We want to find the pressure at which CoPdO2 (R-3m) has a density of 9.15 g/cm³, to within 0.09 g/cm³, using PBE calculations in the unnamed plane-wave code. Calculations are available only at the following settings: -2, -1, 0, 1.8, 4.2, 9, 18, 30, 45 and 60 GPa.

Starting at -2 GPa, the result is 7.69 g/cm³. With the result too low, we can rely on a simple physical fact: pressure raises the density. The setting that this suggests next is 9 GPa, and it gives 8.10 g/cm³.

The last two runs, joined by a straight line, suggest about 37.2 GPa. We therefore try 30 GPa, the nearest available setting, which gives 8.73 g/cm³. A linear estimate from the last two points puts the target near 44.0 GPa, so we run at 45 GPa, the closest setting, and obtain 9.11 g/cm³. That is close enough to the target of 9.15 g/cm³, and the search stops.